The aim is to find the pressure for which ZrRu3N4 (Cmmm) has a lattice parameter c of 3.2599 Å, with a tolerance of 0.0010 Å. Each run is a calculation with r2SCAN in VASP 6.6.1. Results can be looked up for the settings 0, 3, 6 and 12 GPa, but not for any intermediate setting.

The search begins with a run at 0 GPa. The result is 3.2884 Å. Given that the value is too high and that pressure usually shortens the lattice parameters, the appropriate next setting is 6 GPa. It yields 3.2734 Å.

The last two runs, joined by a straight line, point to about 11.4 GPa. The nearest available setting is 12 GPa. It gives 3.2600 Å. At 12 GPa we get 3.2600 Å, which is close enough to 3.2599 Å. The search is finished after three runs.